Calculations with PBEsol in VASP are used to locate the pressure at which BiFeO3 (R3c) has a volume per atom of 11.40 Å³, within 0.04 Å³. Calculations are available only at 0, 2.5, 5, 7.5 and 10 GPa.

The first run, at 0 GPa, gives 12.10 Å³. So far the value is too high. It is known that pressure lowers the volume per atom. The next run accordingly used 5 GPa and obtained 11.62 Å³.

A linear estimate from the last two runs places the target near 7.3 GPa. The closest setting that can be used is 7.5 GPa, and it yields 11.42 Å³. This satisfies the tolerance around the target 11.40 Å³, and the search concludes after three runs.